Which of 14 sheets that contain tellurium has an electron affinity of 4.56 eV, within 0.05 eV? We calculate the electron affinity for one candidate at a time, with HSE06 in VASP. The crystal structures were relaxed beforehand with PBE+D3(BJ). Earlier calculations have already provided the band gap of every candidate:

<table>
<tr><th>candidate</th><th>form</th><th>band gap (eV)</th></tr>
<tr><td>GaInTe2</td><td>2 layers</td><td>1.44</td></tr>
<tr><td>CrGeTe3</td><td>single layer</td><td>0.99</td></tr>
<tr><td>Sc2Te3</td><td>2 layers</td><td>0.98</td></tr>
<tr><td>GaTe</td><td>single layer</td><td>2.21</td></tr>
<tr><td>Bi2Te3</td><td>parallel, Te over a deeper Te</td><td>0.88</td></tr>
<tr><td>InBiTeSe2</td><td>single layer</td><td>0.96</td></tr>
<tr><td>MoTe4Br</td><td>single layer</td><td>1.62</td></tr>
<tr><td>InTe</td><td>turned 180°, Te over In</td><td>1.55</td></tr>
<tr><td>MnBi2Te4</td><td>2 layers</td><td>0.98</td></tr>
<tr><td>ZnPTe3</td><td>2 layers</td><td>1.02</td></tr>
<tr><td>Mo2TeS3</td><td>2 layers</td><td>1.63</td></tr>
<tr><td>GaGeTe</td><td>single layer</td><td>1.59</td></tr>
<tr><td>Bi2Te2Se</td><td>3 layers</td><td>0.67</td></tr>
<tr><td>WMoTe2Se2</td><td>single layer</td><td>1.79</td></tr>
</table>

For sheets that contain tellurium, earlier results link a larger band gap mostly to a smaller electron affinity. The next candidate is chosen accordingly.

Starting with WMoTe2Se2, we obtain an electron affinity of 3.45 eV. Too low. We move to a smaller band gap and take Bi2Te2Se (0.67 eV), which gives 4.55 eV. This is the crystal that was looked for, and the search ends.